The task is to find the biaxial strain in the (001) plane at which AlCuTe2 (I-42d) has a mean nearest-neighbour distance of 2.6081 Å, to within 0.0030 Å. The answer is sought through r2SCAN calculations in VASP. Calculations are available at the following settings only: -3, -1.5, 0, +1.5 and +3 %.

The search begins at 0 %, which gives 2.5965 Å. The search has so far produced a value that is too low. Because stretching a crystal usually moves its atoms apart, it proceeds to +3 %, where the result is 2.6236 Å.

Drawing a straight line through the two latest results gives roughly +1.3 %. The run is made at +1.5 %, the nearest available, and returns 2.6098 Å. The result meets the target within the tolerance, and the search stops here, after three runs.